Screening crystals of space group R-3m by maximum zone-centre phonon frequency without LO shift

Here is the search for a maximum zone-centre phonon frequency without LO shift of 74.4 cm⁻¹, within 10.0 cm⁻¹, among 12 crystals of space group R-3m. Each candidate was calculated in turn with MACE-MPA-0 in MACE.

Here is the bulk modulus for each candidate, taken from earlier calculations:

<table>
<tr><th>candidate</th><th>bulk modulus (GPa)</th></tr>
<tr><td>Pb2SeS</td><td>46</td></tr>
<tr><td>InAuS2</td><td>63</td></tr>
<tr><td>Hf3W2N5</td><td>283</td></tr>
<tr><td>Hf5C4N</td><td>279</td></tr>
<tr><td>VCdN2</td><td>174</td></tr>
<tr><td>FeNiSi4</td><td>147</td></tr>
<tr><td>Mn2GaCo4Sn</td><td>165</td></tr>
<tr><td>Zr4MoN5</td><td>238</td></tr>
<tr><td>Cd2PI</td><td>46</td></tr>
<tr><td>MnCdO2</td><td>147</td></tr>
<tr><td>Fe2Ni3</td><td>176</td></tr>
<tr><td>LaSm</td><td>29</td></tr>
</table>

The guide here was a trend from earlier results for crystals of space group R-3m, in which a higher bulk modulus mostly comes with a higher maximum zone-centre phonon frequency without LO shift.

Starting with Hf3W2N5, I got a maximum zone-centre phonon frequency without LO shift of 479.7 cm⁻¹.

To bring the value down, I chose InAuS2, with a lower bulk modulus of 63 GPa, and it gave 384.0 cm⁻¹.

Since the result was too high, I moved to a crystal with a lower bulk modulus, LaSm (29 GPa), and got 68.4 cm⁻¹.

That puts it within the tolerance, so I stopped the search with this crystal.